## Al2PN (P3m1): finding the pressure that gives a chosen density

We want to find the pressure at which Al2PN (P3m1) has a density of 2.86 g/cm³, allowing a tolerance of 0.01 g/cm³. The calculations use PBEsol in VASP. The available settings for this search are 0, 2.5, 5 and 7.5 GPa, so the answer has to be taken from these alone.

Starting at 0 GPa, we obtain 2.75 g/cm³. With the value too low, the choice of the next setting follows from the fact that pressure raises the density. Accordingly, 5 GPa is tried next, and it yields 2.86 g/cm³. The result is close enough to the target of 2.86 g/cm³, and the search stops after two runs.